Screening films with (100) faces for a given electron affinity

We searched 9 films with (100) faces for one with an electron affinity of 1.12 eV, to within 0.10 eV. Candidates were calculated one after the other with PBE in GPAW 26.7.0.

The following table lists the band gap of each candidate, taken from earlier calculations.

```
candidate        crystal structure                    film  band gap (eV)
MgCd4Te5(100)                 Imm2                   7.0 Å           1.63
MgZnTe2(100)                Pmn2_1                   6.7 Å           2.33
Zr3Se2O4(100)                    –  7 Å, Se at the surface           0.24
HfSiSe(100)                 P4/nmm                   7.1 Å           0.23
SrCaH4(100)                 Pmn2_1                   5.6 Å           3.25
LiP5(100)                   Pna2_1                  10.5 Å           0.63
In2TeS(100)                 Pmn2_1                   8.5 Å           1.17
ZnAg2SiSe4(100)                I-4                   6.0 Å           1.60
Sr2MgB2O6(100)                C2/m                   4.0 Å           2.56
```

Earlier results for films with (100) faces show that those with a larger band gap mostly have a smaller electron affinity. We use this to guide the choice of candidates.

1. For the first candidate, In2TeS(100), the calculation yields an electron affinity of 4.14 eV.
2. Since the result is too high, we moved to a larger band gap and calculated SrCaH4(100) (3.25 eV), obtaining 1.18 eV.

With this result, the crystal is identified after two runs.